This workflow looks for the share of S replaced by Se that brings the mean nearest-neighbour distance of LiS (P6_3/mmc) to 2.40 Å, with a tolerance of 0.01 Å. The calculations use r2SCAN+rVV10 in VASP. Only the settings 0, 25, 50, 75 and 100 % can be computed.

The search starts at 0 %, where the result is 2.36 Å.

With the first run at the edge of the available settings already too low, the search can only continue in one direction. It proceeds to 25 %, where the result is 2.40 Å. The search is complete after two runs, because this value is within the tolerance.